**Mean nearest-neighbour distance of Si5Ge4C (R3m) as a function of biaxial strain in the (0001) plane**

We search for the biaxial strain in the (0001) plane that brings the mean nearest-neighbour distance of Si5Ge4C (R3m) to 2.292 Å within 0.002 Å, using PBE in CP2K. The setup permits calculations at 0, +1, +2 and +3 % and at no other settings.

A first calculation at 0 % returns 2.267 Å.

The current result is too low, and stretching a crystal usually moves its atoms apart. The search therefore tries +2 % next and obtains 2.291 Å. That result meets the tolerance, and the search ends after two runs.